Which of the crystals that contain bismuth has the minimum direct gap we are after?

Which of 11 crystals that contain bismuth has a minimum direct gap of 1.477 eV, within 0.100 eV? We calculate the minimum direct gap with PBE in Elk, one candidate at a time.

The table below lists the mean atomic mass of each candidate, which is already known.

| candidate | structure | mean atomic mass (u) |
|---|---|---|
| ScNiBi | half-Heusler | 104.21 |
| V2MnCoBi2 | R3m | 105.62 |
| LuBi2ClO4 | P4/mmm | 86.55 |
| GaBiO3 | R-3c | 65.34 |
| CuBiSeO | P4/nmm | 91.87 |
| AgBiSe2 | P3m1 | 118.70 |
| BiF3 | Fm-3m | 66.49 |
| RbBiO2 | R-3m | 81.61 |
| NaBiI2F2 | P4mm | 87.29 |
| CsBiO2 | R-3m | 93.47 |
| NaBiCl2F2 | P4mm | 56.81 |

Earlier results for crystals that contain bismuth show that those with a higher mean atomic mass mostly have a smaller minimum direct gap. We use this to guide the choice.

1. Starting with RbBiO2, we get a minimum direct gap of 1.640 eV.
2. We need a lower result, which points to a higher mean atomic mass. LuBi2ClO4, with 86.55 u, gives 1.619 eV.
3. The result is above the target. We therefore pick a crystal with a higher mean atomic mass, NaBiI2F2 (87.29 u), and get 1.560 eV.

We are within the tolerance now, so the search stops here with this crystal after three runs.